For GaIn3Se3S (P3m1), we search for the biaxial strain in the (0001) plane that gives a volume per atom of 28.84 Å³, with a tolerance of 0.08 Å³. The calculations use MACE-MPA-0+D3(BJ) in MACE 0.3.16. The settings we are able to run are -2, -1, 0, +1 and +2 %, and no others.

The first setting is +2 %, which gives 29.04 Å³. We know that stretching a crystal usually gives it more volume. With the current value too high, that points towards 0 %, and the run there gives 28.20 Å³. The runs at 0 % and +2 % bracket the target. We go to +1 %, between them, and get 28.62 Å³. The search ends without a match. The results for +1 % and +2 %, which sit next to each other, bracket the target of 28.84 Å³, yet both miss it by more than the tolerance. +2 % is closer, at 29.04 Å³, and a linear estimate puts the target at about +1.5 %.